To establish the biaxial strain in the (001) plane that gives GeN2 (Pa-3) a band gap of 2.604 eV (tolerance 0.010 eV), a series of r2SCAN-L calculations was performed with VASP 6.6.1. Runs are available at 0, +0.5, +1 and +1.5 % and at no other settings.

The first calculation, at +0.5 %, gave 2.502 eV. The result lies below the target. To establish the trend, a second point was calculated at +1.5 %, giving 2.313 eV.

A linear estimate based on the last two runs places the target near −0.04 %. We therefore calculated at 0 %, the closest available setting, and obtained 2.602 eV. This meets the target: at 0 %, the value is 2.602 eV, reached after three runs.

The table below lists all runs described above in the order in which they were carried out.

```json
[
  {"strain (%)": 0.5, "band gap (eV)": 2.502},
  {"strain (%)": 1.5, "band gap (eV)": 2.313},
  {"strain (%)": 0, "band gap (eV)": 2.602}
]
```